### Which shear strain between [001] and [010] gives Fe2NiPt3 (P2/m) the wanted mean nearest-neighbour distance

I looked for the shear strain between [001] and [010] that brings the mean nearest-neighbour distance of Fe2NiPt3 (P2/m) to 2.6375 Å, within 0.0020 Å, using PBE in VASP and trying one setting after another. Bear in mind that the calculations can be set up at 0, +1.5, +3 and +4.5 % and at no other settings.

The first setting was 0 %, with a result of 2.6661 Å. Because the run at the end of the range already gave too high a value, the remaining candidates all lay on one side of it. Of those, +3 % was next, and it gave 2.6363 Å.

Since this lies within the tolerance, the search was complete after two runs. Interpolating between the runs, exactly 2.6375 Å would be reached at about +2.88 %.